Let's search 14 crystals that contain tungsten for one whose density comes to 4.5 g/cm³, within 0.4 g/cm³, calculating one candidate at a time with PBEsol in the unnamed plane-wave code.

For every candidate, we already know the mean atomic mass, listed here:

```
candidate,structure,mean atomic mass (u)
TaNb2W5,I4/mmm,160.7
NbW2CN2,Amm2,83.4
Nb3Co6CuW3,Cm,96.0
ZrVW2N2,Amm2,89.6
CoWMo2Si8,Immm,54.9
TiTaAlW,P4mm,109.9
V2WCN2,Amm2,54.3
WMo2Se9,P-3m1,90.5
TaWC2,Pmm2,97.2
ZrHf2WSi4,Pmm2,93.0
WB2,P6/mmm,68.5
Ta2MnCrW2,C2/m,139.4
W3Si4Ge2,C2/m,89.9
WSiO5,I4mm,41.7
```

Earlier results for crystals that contain tungsten show that those with a higher mean atomic mass mostly have a higher density, so we use that to choose.

First up is NbW2CN2, at 13.4 g/cm³. That is too high, so a crystal with a lower mean atomic mass comes next: V2WCN2, with a mean atomic mass of 54.3 u. It gives 9.9 g/cm³. The value is too high. A crystal with a lower mean atomic mass is taken next, WSiO5 (41.7 u), and gives 4.7 g/cm³. That matches 4.5 g/cm³, so the search ends here after three runs.